The aim here is to find the biaxial strain in the (001) plane at which W2MoO9 (Cmmm) has a volume per atom of 15.97 Å³, within 0.05 Å³, using SevenNet-l3i5 calculations in SevenNet 0.13.0. Only the settings 0, +1.2, +2.4 and +3.6 % are available for runs in this workflow.

Starting at 0 % gives a value of 15.63 Å³. At this point the result is too low. It is known that stretching a crystal usually gives it more volume, so the search moves to +1.2 %, obtaining 15.99 Å³. This meets the target of 15.97 Å³ within the tolerance, which concludes the search. Between the runs made, the value of 15.97 Å³ itself would be reached at approximately +1.13 %.